## Searching among crystals that contain phosphorus for a given minimum direct gap

Calculations with WC in GPAW 26.7.0 are used to search 9 crystals that contain phosphorus for one whose minimum direct gap comes to 0.802 eV, allowing a deviation of 0.060 eV, with one candidate calculated at a time. Before these calculations were carried out, the crystal structures had been relaxed with a different method, PBEsol.

For all candidates the mean atomic mass is known in advance, as the following table shows.

| candidate | mean atomic mass (u) |
|---|---|
| Al2AsP (P3m1) | 39.96 |
| Al2GaSbP2 (I-4m2) | 51.23 |
| AlGa3P4 (P-43m) | 45.01 |
| GaPO4 (P3_121) | 27.45 |
| AlInP2 (P-4m2) | 50.94 |
| AlBPN (R3m) | 20.69 |
| GaIn2P3 (I-4m2) | 65.38 |
| AlP (wurtzite) | 28.98 |
| ZnPdP4 (Pc) | 49.28 |

Among crystals that contain phosphorus, a higher mean atomic mass has mostly gone together with a smaller minimum direct gap in earlier results, which provides a guide for the search.

The search opens with Al2GaSbP2, for which the minimum direct gap comes to 1.011 eV.

Since this is too high, a crystal with a higher mean atomic mass is taken next: GaIn2P3, with a mean atomic mass of 65.38 u, which gives 0.780 eV.

The search therefore ends with this crystal, which matches the target of 0.802 eV after two runs.